The question here is at which share of O replaced by S the band gap of LiNbO2 (P6_3/mmc) reaches 1.70 eV, within 0.04 eV, and calculations with r2SCAN in VASP are used to answer it. Only the settings 0, 12.5, 87.5 and 100 % are open to calculation, which means that the value in question has to be located within this fixed set.

The search opens with a run at 87.5 %, which gives 0.98 eV.

The value is below the target, and a single run leaves open which way to go. A further run is therefore made at 0 %, with the result 1.83 eV.

The last two runs, joined by a straight line, suggest that the target is reached at about 13 %. We therefore take 12.5 %, the nearest setting, and obtain 1.61 eV.

With 0 % and 12.5 % adjacent among the available settings and their results lying on opposite sides of 1.70 eV, no setting remains that could satisfy the tolerance. The nearest result, 1.61 eV, comes from 12.5 %. A linear estimate between the two suggests that the target would be met at about 7 %.